## Searching crystals of space group C2 for a target effective electron mass

We calculate the effective electron mass of 10 crystals of space group C2 with LDA in CP2K, one candidate at a time, until one comes within 0.01 mₑ of 0.22 mₑ. From earlier calculations, the band gap of every candidate is already known:

| candidate | band gap (eV) |
|---|---|
| GaAg2BSe2S2 | 1.097 |
| Sc3Al2InN6 | 1.203 |
| Mg8S3O5 | 1.088 |
| Cd2As3P | 0.384 |
| Ca3Mg3N4 | 0.803 |
| SnSiO4 | 3.187 |
| ScInGe2O7 | 3.015 |
| Si3Ge2SnN8 | 2.811 |
| Cd2AsP3 | 0.571 |
| Ge2CO6 | 4.104 |

The search draws on a trend seen in earlier results for crystals of space group C2: a larger band gap mostly comes with a larger effective electron mass.

1. We start with Sc3Al2InN6, which gives 0.45 mₑ.
2. That is too high, so we move to a crystal with a smaller band gap: Cd2As3P, at 0.384 eV. It gives 0.22 mₑ.

This crystal meets the target within the tolerance. The search took two runs in total.